A target mean nearest-neighbour distance of 2.447 Å, with a tolerance of 0.002 Å, is set for WMo2TeSeS4 (single layer). The required biaxial strain in its plane is located by calculations with PET-OMAD-S in UPET 0.3.1. Runs are possible only at the following settings: -3, -1.5, 0, +1.5 and +3 %.

The first run, at −1.5 %, gives 2.429 Å. Because stretching a crystal usually moves its atoms apart, and the value so far is too low, the search was moved to +1.5 %. A value of 2.446 Å was found. The result is close enough to 2.447 Å, so the search is ended. In total, two runs were made.